Which of these 15 crystals that contain ruthenium reaches a density of states near the Fermi level of 0.872 states/eV per atom, within 0.030 states/eV per atom? Candidates are calculated singly with r2SCAN in GPAW 26.7.0.

Start from mean nearest-neighbour distance, known for each candidate from earlier calculations.

```
candidate         mean nearest-neighbour distance (Å)
TaRu3W4 (P4/mmm)                                2.718
IrRu5WMo (Amm2)                                 2.680
RuSiO4 (Cmmm)                                   1.812
NbAlNiRu (P4mm)                                 2.577
AlRu (R-3m)                                     2.572
NbAlRhRu (P4mm)                                 2.619
Ti2CuRu (P4/mmm)                                2.650
PtIrRuW (Pmm2)                                  2.703
Ti3Nb2Ru5 (P2/m)                                2.669
PtRu (WC type)                                  2.714
RuMo (WC type)                                  2.728
SrCaRu2O6 (Imm2)                                2.060
RuB2 (Pmmn)                                     1.931
Ru4BiP (P4mm)                                   2.389
MnRu (CsCl type)                                2.600
```

For crystals that contain ruthenium, earlier results show that those with a larger mean nearest-neighbour distance mostly have a higher density of states near the Fermi level, so the choice follows mean nearest-neighbour distance.

The search begins with Ti3Nb2Ru5, giving 0.638 states/eV per atom. Too low, so the next pick has a larger mean nearest-neighbour distance: RuMo, 2.728 Å, giving 0.854 states/eV per atom. The search ends here: this crystal is the one sought, after two runs.